## Which of the films with (11-20) faces that contain silicon has the wanted electron affinity

Which of 13 films with (11-20) faces that contain silicon has an electron affinity of 3.001 eV, within 0.070 eV? The electron affinity is calculated for one candidate at a time, with HSE06@PBE in GPAW 26.7.0. Structure relaxation was done separately, with PBEsol.

Each candidate has a known band gap. These values come from earlier calculations and are listed below.

| candidate | crystal structure | film | band gap (eV) |
|---|---|---|---|
| Zn5Si5C5S3O2(11-20) | – | 8 Å, O at the surface | 1.40 |
| ZnSiCS(11-20) | – | 8 Å, S at the surface | 1.63 |
| Si3Sn(11-20) | R3m | 6.0 Å, H-capped | 2.08 |
| Si2PbC3(11-20) | P3m1 | 9.9 Å | 0.88 |
| SiGe(11-20) | wurtzite | 5.9 Å, H-capped | 2.84 |
| MgSiN2(11-20) | R3m | 6.2 Å | 2.98 |
| Si3SnC4(11-20) | P3m1 | 8.0 Å | 1.02 |
| GeSiC2(11-20) | R3m | 6.3 Å, H-capped | 3.50 |
| Si3Ge(11-20) | P3m1 | 7.7 Å, H-capped | 2.29 |
| Si2Ge(11-20) | P3m1 | 5.9 Å, H-capped | 2.16 |
| BaTlSiH(11-20) | P3m1 | 6.8 Å | 0.58 |
| SiC(11-20) | wurtzite | 7.7 Å, H-capped | 4.05 |
| Si(11-20) | P6_3/mmc | 7.7 Å, H-capped | 2.33 |

For films with (11-20) faces that contain silicon, earlier results help. When the band gap is larger, the electron affinity is mostly smaller. The choice follows this trend. We start with SiC(11-20). The result is 1.741 eV. Too low. We move to a smaller band gap and pick Si(11-20) (2.33 eV). The result is 2.961 eV. The result matches 3.001 eV within the tolerance. The search among the crystals stops here.